Among 12 crystals of space group P3m1, I looked for one with a density of 7.59 g/cm³ within 0.30 g/cm³, calculating the density with r2SCAN in VASP for one candidate at a time. The mean atomic mass of each candidate is already known and is listed in the table below.

<table>
<tr><th>candidate</th><th>mean atomic mass (u)</th></tr>
<tr><td>Ta3Nb3V2N8</td><td>64.72</td></tr>
<tr><td>VMoP2</td><td>52.21</td></tr>
<tr><td>ZrVN2</td><td>42.55</td></tr>
<tr><td>CoCuMo2</td><td>78.59</td></tr>
<tr><td>TiNb2WC4</td><td>58.20</td></tr>
<tr><td>Co7Ir3</td><td>98.92</td></tr>
<tr><td>MgHg7Se2S6</td><td>111.17</td></tr>
<tr><td>SiGeSn4O8</td><td>50.25</td></tr>
<tr><td>Al2InAsP2</td><td>50.94</td></tr>
<tr><td>Al2Ga3InSb6</td><td>92.38</td></tr>
<tr><td>Zn5Cd3S8</td><td>57.54</td></tr>
<tr><td>Hf4TiNbN6</td><td>78.23</td></tr>
</table>

I chose candidates using a trend seen in earlier results for crystals of space group P3m1: those with a higher mean atomic mass mostly also have a higher density.

My first calculation was for Ta3Nb3V2N8, giving 10.41 g/cm³. With the result too high, I selected SiGeSn4O8, which has a lower mean atomic mass of 50.25 u. It yielded 5.16 g/cm³. A linear estimate from the last two results places the target near a mean atomic mass of 56.95 u. The nearest remaining candidate is Zn5Cd3S8, with 57.54 u, which gave 4.41 g/cm³. The result for Zn5Cd3S8 moved away from the target, contrary to the rule of thumb, so the mean atomic mass is evidently not all that matters. I continued the search nonetheless. Since the result is below the target, the next candidate was TiNb2WC4, with a higher mean atomic mass of 58.20 u. This gave 7.58 g/cm³. This matches the target of 7.59 g/cm³ within the tolerance, so the search ended here after four runs.